Dependence of the Fermi velocity of In (I4/mmm) on strain along [100] under uniaxial stress

At which strain along [100] under uniaxial stress does the Fermi velocity of In (I4/mmm) come to 15.129 ×10⁵ m/s, within 0.006 ×10⁵ m/s? This is determined from PBEsol calculations carried out in GPAW. The set of settings at which runs are possible is limited to 0, +1, +2 and +3 %.

The search begins at 0 %, where the value is 15.252 ×10⁵ m/s. The search began at an extreme of the available settings. The value obtained there was too high, which leaves only settings on one side. Of these, +1 % is taken next and gives 15.194 ×10⁵ m/s. From a linear estimate based on the last two runs, the target lies at about +2.1 %. The next run is therefore made at +2 %, the nearest available setting, and gives 15.147 ×10⁵ m/s. The last step went in the right direction but not far enough. The next run, at +3 %, further along, gives 15.126 ×10⁵ m/s. The target, 15.129 ×10⁵ m/s, is thus reached within the tolerance after four runs.

The table below lists every run from the preceding description, ordered by time of execution.

| strain (%) | mean Fermi velocity (×10⁵ m/s) |
|---|---|
| 0 | 15.252 |
| 1 | 15.194 |
| 2 | 15.147 |
| 3 | 15.126 |